Finding the right pressure for a chosen minimum direct gap in WMoO6 (P4/mmm)

At which pressure does the minimum direct gap of WMoO6 (P4/mmm) reach 1.54 eV, within 0.01 eV? Calculations with GLLB-SC in GPAW can answer this. The crystal structures were relaxed beforehand with a different method, PBE. Runs were possible at a fixed set of settings only. These were 0, 3, 6 and 9 GPa.

A first calculation at 0 GPa gives 1.50 eV. With 3 GPa, the value is 1.54 eV. This setting comes next because the first run, at one end of the range, gave a value that was too low. Only one side was left to try. That is within the tolerance, and the search ends.